# Screening crystals that contain gallium for a target volume per atom

Aim: find among 11 crystals that contain gallium one whose volume per atom is 20.8 Å³, within 0.6 Å³. Candidates are run one by one with PET-OMAD-S in UPET.

Known values of mean atomic mass for all candidates:

```
candidate,structure,mean atomic mass (u)
AlGa2InAs4,Cm,72.62
AlGaIn2As4,P3m1,78.25
Al2GaInP4,Amm2,45.30
GaP,rock salt,50.35
Al3Ga3As5N,Pmm2,56.56
Sc2ZnGa,P4/mmm,56.25
Al2GaP3,Imm2,36.10
YGa2InN4,Cm,49.90
MgGa2SiN4,I-42m,30.98
GaInTe3,P6_3/mmc,113.47
ScGaN2,Pmmn,35.67
```

Previous results suggest that, for crystals that contain gallium, the volume per atom is mostly larger where the mean atomic mass is higher. Candidates are picked with this in mind.

The calculation for MgGa2SiN4, the first candidate, gives 11.0 Å³. As the result is below the target, the next candidate should have a higher mean atomic mass. Al3Ga3As5N, at 56.56 u, comes out at 20.5 Å³. This is within tolerance, so the answer is Al3Ga3As5N, with 20.5 Å³ against a target of 20.8 Å³. In all, two runs were needed.